The aim is the biaxial strain in the (0001) plane that brings the band gap of Al2GaInO6 (R3) to 3.191 eV, within 0.010 eV. Calculations with PBE+D3(BJ) in CP2K answer this. The accessible settings are limited to -3.6, -2.4, -1.2 and 0 %.

Starting at 0 %, the result is 2.887 eV. The first run used an extreme setting and gave a value below the target, so only settings on one side remain. The next is −2.4 %, which gives 3.118 eV. A straight line through the last two runs reaches the target at about −3.2 %. The nearest available setting, −3.6 %, gives 3.186 eV. This meets the target within tolerance, which ends the search.